The question here is which of 14 crystals that contain copper has a density of 7.5 g/cm³, within 0.1 g/cm³, where the density is calculated with LDA in VASP one candidate at a time.

The following table lists the mean atomic mass of all candidates, which is already available.

| candidate | structure | mean atomic mass (u) |
|---|---|---|
| CuPtSn2 | P-3m1 | 124 |
| Co2Cu11Ag3 | P3m1 | 71 |
| CuRh | P3m1 | 83 |
| ZrCu | CsCl type | 77 |
| InCu4Ag | F-43m | 79 |
| MnNi2Cu | Cmmm | 59 |
| MnCuP | Pnma | 50 |
| Nb3Co2Cu | P4/mmm | 77 |
| TaCuIr3W | R3m | 167 |
| Al2Cu3Ag3 | Pm | 71 |
| Ni5CuSn6 | P-3m1 | 89 |
| AlCu6Pt | R-3m | 75 |
| CdCu2O4 | R3m | 43 |
| CeMg2Cu9 | P6_3/mmc | 63 |

Since earlier results for crystals that contain copper show that those with a higher mean atomic mass mostly have a higher density, we let the mean atomic mass guide which candidate comes next. A first calculation for Co2Cu11Ag3 gives a density of 9.9 g/cm³. That is too high, so a crystal with a lower mean atomic mass is next: CdCu2O4, whose mean atomic mass is 43 u. It gives 6.6 g/cm³. The linear estimate from the last two results is a mean atomic mass of about 51 u, so we take MnCuP, whose mean atomic mass of 50 u is nearest among those left. It gives 7.5 g/cm³. This crystal therefore fulfils the search, which ends after three runs.